Screening films with (010) faces that contain oxygen for a target ionisation energy

This study searches among 10 films with (010) faces that contain oxygen for one with an ionisation energy of 3.27 eV, to within 0.20 eV, calculating candidates one by one with r2SCAN in VASP. Structural relaxation was carried out in advance with PBEsol, and the values were calculated for those structures. Previous calculations supply the band gap of all candidates, as shown in the table below.

\begin{tabular}{lrrr}
\hline
candidate & crystal structure & film & band gap (eV) \\
\hline
NbNO(010) & P2\_1/c & 5.0 Å & 1.20 \\
SiGeN2O(010) & Cm & 8.9 Å & 2.44 \\
BaSeO3(010) & P2\_1/m & 8.5 Å & 3.96 \\
TaInO4(010) & P2/c & 17.4 Å & 3.76 \\
ZrHfO4(010) & – & 10 Å, O at the surface & 3.89 \\
K2PdO2(010) & Immm & 5.3 Å & 0.29 \\
SnSiO4(010) & Pc & 10.7 Å & 3.31 \\
MgZn3O4(010) & Cm & 6.5 Å & 2.27 \\
Li2PdO2(010) & Immm & 7.6 Å & 1.37 \\
LaYO3(010) & – & 8 Å, La at the surface & 3.40 \\
\hline
\end{tabular}

Previous work on films with (010) faces that contain oxygen indicates that a larger band gap usually accompanies a higher ionisation energy. This relation helps decide which candidate to try next.

The first candidate is ZrHfO4(010), and its ionisation energy comes out as 7.38 eV. The result lies above the target, so the next choice is Li2PdO2(010), with a smaller band gap of 1.37 eV. This gives 4.17 eV. Joining the last two results with a straight line points to a band gap of about 0.66 eV. Among those still untried, K2PdO2(010) (0.29 eV) is nearest, and its result is 1.48 eV. A straight line through the last two results puts the target at a band gap of about 1.01 eV. Of the crystals left, NbNO(010) comes nearest (1.20 eV), and it gives 3.25 eV. The result falls within the tolerance, so this crystal is the one sought, found after four runs.